Target: a formation energy of −0.453 eV/atom, within 0.070 eV/atom, among 15 crystals that contain magnesium. Candidates were calculated one by one with PBEsol in VASP.

From earlier calculations, the candidates have the following volumes per atom:

```
candidate           volume per atom (Å³)
MgZn2Pd (Heusler)                  14.72
Mg3Zn2CdSe6 (P3m1)                 25.21
YMg2SbC (P4/mmm)                   19.18
CaMgAsI (Pmm2)                     35.75
Mg2CdAsP (Pmm2)                    20.33
Mg5ZnS6 (P4/mmm)                   17.11
Ba2MgReO6 (Fm-3m)                  13.01
Y2MgNiAg (Cmmm)                    21.48
Mg2GaTlI8 (Cmmm)                   36.67
Mg2Zn3HgO6 (C2)                    12.64
MgAl4GeN6 (Cm)                     10.90
Na4MgAg (I422)                     28.88
Mg2Ga3InO8 (R-3m)                  11.04
Mg2Zn2Te3Se (Fmm2)                 28.90
Mg2TiGeO6 (P4/mmm)                 10.52
```

Earlier results for crystals that contain magnesium suggest that the formation energy is mostly higher where the volume per atom is larger, and the search uses this as a guide.

The search starts with Y2MgNiAg, giving −0.360 eV/atom.

Above the target, hence a smaller volume per atom: Mg2CdAsP, with 20.33 Å³, gives −0.365 eV/atom.

That is too high, so next is a crystal with a smaller volume per atom: Mg5ZnS6, at 17.11 Å³. It gives −1.328 eV/atom.

Linearly, the target should lie at a volume per atom of about 20.04 Å³. The nearest remaining crystal is YMg2SbC (19.18 Å³), which gives −0.437 eV/atom.

That identifies the crystal sought, and no further candidates are needed.